The question here was which of the 14 crystals that contain germanium reaches a volume per atom of 13.43 Å³ to within 0.50 Å³. I used PET-OMat-S in UPET 0.3.1 and calculated the candidates one after the other. For every candidate the mean atomic mass was known beforehand, as shown in the table.

| candidate | structure | mean atomic mass (u) |
|---|---|---|
| NiPd2PtGe2 | P-6m2 | 102.0 |
| Y2Au2GeSn | P3m1 | 127.2 |
| Si5GeN8 | R-3m | 23.2 |
| CoNiSiGe | Pmm2 | 54.6 |
| Pt2SiGe | Pm | 122.7 |
| GeSn3O8 | P-4m2 | 46.4 |
| PtIr3Si3Ge | Pm | 116.1 |
| Si4Ge5Pb | Cm | 68.3 |
| Si4GeSnC4 | P3m1 | 35.2 |
| Si5Ge2Sn3 | Cm | 64.2 |
| LaPtGe | I4_1md | 135.5 |
| Si3Ge5Pb2 | Cm | 86.2 |
| MoSiGe | P2_1/m | 65.6 |
| Si3Ge3Sn2 | Cm | 67.4 |

Among crystals that contain germanium, a higher mean atomic mass mostly goes with a larger volume per atom, according to earlier results. This helped me decide which candidate to try. The first candidate I calculated was PtIr3Si3Ge, and its volume per atom came out as 15.11 Å³. The value was too high. I therefore picked NiPd2PtGe2, with a lower mean atomic mass of 102.0 u, and got 14.75 Å³. The straight line through the two most recent results meets the target at a mean atomic mass of about 50.3 u. The nearest candidate still left was GeSn3O8 (46.4 u), which gave 13.40 Å³. This crystal is the one I was looking for, so the search ended there.